Picking one of the crystals of the NiAs type by its Young's modulus

Using PBEsol in SIESTA, the Young's modulus of 8 crystals of the NiAs type is calculated one at a time until one comes to 75 GPa, within 6 GPa. For reference, these are the formation energies of the candidates, known from earlier calculations:

```
candidate  formation energy (eV/atom)
SiGe                             0.29
HfSe                            -1.18
ZrSe                            -1.42
PdTe                            -0.35
TiSi                            -0.42
AlP                             -0.41
ZrS                             -1.84
NbP                             -1.06
```

Among crystals of the NiAs type, a higher formation energy has mostly gone with a lower Young's modulus in earlier results. That helped decide which candidate to try. Starting with ZrS, the result was 228 GPa. The value is too high, so the next choice was TiSi, whose formation energy is higher at -0.42 eV/atom. It came out at 71 GPa. Since that is close enough to 75 GPa, this crystal is the one the search was meant to find, and the search ends after two runs.